The aim here is a volume per atom of 21.424 Å³ for Mg2ZnCl6 (C2/m), accurate to 0.060 Å³, and the setting to vary is the biaxial strain in the (001) plane. All runs use PBE+D3(BJ) in Quantum ESPRESSO. It is worth stating the constraint explicitly: the only settings available for runs are -2, -1, 0, +1 and +2 %.

At 0 %, the starting point, the result is 21.839 Å³. The value so far is too high. Since stretching a crystal usually gives it more volume, the next setting should lie on the side this indicates, and so we take -1 %, which gives 21.551 Å³.

The last step went the right way but not far enough, so we go on to -2 %. This gives 21.245 Å³. No available setting meets the tolerance. The target of 21.424 Å³ lies between the results for the neighbouring settings -2 % and -1 %, yet both miss it by too much. The nearest is -1 %, with 21.551 Å³, and linear interpolation places the target at roughly -1.4 %.